# Which of the crystals that contain indium has the wanted band gap

We seek, among 14 crystals that contain indium, a crystal whose band gap is 1.355 eV, to within 0.200 eV. Candidates are calculated one after another with HSE06 in VASP. A separate relaxation with r2SCAN supplied the crystal structures.

The mean atomic mass of every candidate is already known. The table lists it.

| candidate | structure | mean atomic mass (u) |
|---|---|---|
| Y3Sc2InAs6 | P3m1 | 77 |
| Ga2In5As7 | R3m | 88 |
| GaIn2Sb3 | P3m1 | 111 |
| MgIn2Se4 | I-42m | 81 |
| AlGaInAs3 | Cc | 73 |
| Sc2AlInO6 | R3 | 33 |
| MgGaInO4 | Imma | 39 |
| InTe | Immm | 121 |
| CuInS2 | P3m1 | 61 |
| In4Sb3As | P-43m | 112 |
| Al3GaIn2As3P3 | Cm | 58 |
| AlGaIn8Sb10 | Cm | 112 |
| AlGaIn4Bi4P2 | C222 | 121 |
| Sc3In2As3N8 | Pm | 44 |

Among crystals that contain indium, a higher mean atomic mass has in earlier results mostly gone together with a smaller band gap. The search draws on this tendency.

For In4Sb3As, the first candidate, the calculation yields 0.187 eV. The value lies below the target. A lower mean atomic mass is called for, and Ga2In5As7, at 88 u, gives 0.366 eV. This is too low, so a crystal with a lower mean atomic mass comes next. It is Y3Sc2InAs6, with a mean atomic mass of 77 u, and it gives 0.000 eV. For Y3Sc2InAs6, the value moved the wrong way. So the mean atomic mass does not decide the matter alone. The search proceeds. Since the value is too low, the next candidate should have a lower mean atomic mass. For Sc3In2As3N8 (44 u), the result is 1.361 eV. The tolerance is satisfied. The search ends with this crystal.